### Tuning the strain normal to the plane of Li3P (P6_3/mmc) by adjusting the biaxial strain in the (0001) plane

The question here is at which biaxial strain in the (0001) plane the strain normal to the plane of Li3P (P6_3/mmc) reaches -0.054 %, within 0.010 %. We answer it with PBEsol calculations in SIESTA. The calculations are restricted to the following settings: -2, -1, +1 and +2 %.

The initial setting is +2 %, and it gives -0.097 %. Because a crystal that is stretched in a plane usually gets thinner across it, a result that is too low tells us which side of the range to try next. We therefore choose +1 % and obtain -0.058 %. The search is therefore complete after two runs.